Question: which of 12 crystals that contain aluminium has a density of 5.25 g/cm³, within 0.20 g/cm³? Method: PBEsol in VASP 6.6.1, one candidate per run.

Known values of mean atomic mass for the candidates:

\begin{tabular}{lr}
\hline
candidate & mean atomic mass (u) \\
\hline
Al7Cu (P-6m2) & 32 \\
Al4GaInAs6 (P3m1) & 62 \\
Al5Ga2InSb2As6 (Pm) & 68 \\
GaAlP2 (Cm) & 40 \\
Al7CoCu4 (Cmm2) & 42 \\
Al2NiAgRu (I4mm) & 64 \\
AlAuTeSe (P4mm) & 108 \\
NaAlO2 (P4\_12\_12) & 20 \\
SrAlGa (P-6m2) & 61 \\
AlGa2In9N12 (P31m) & 57 \\
AlGa4Sb3As2 (R3m) & 82 \\
ScAl2CNO (R-3m) & 23 \\
\hline
\end{tabular}

Earlier results for crystals that contain aluminium show that a higher mean atomic mass mostly goes with a higher density. This guides the choice of candidates. The first candidate is Al4GaInAs6. Its density comes out at 4.33 g/cm³. Below the target. The search turns to AlGa4Sb3As2, whose mean atomic mass is 82 u, a higher value. Its result is 5.16 g/cm³. This crystal is the one sought. The search ends.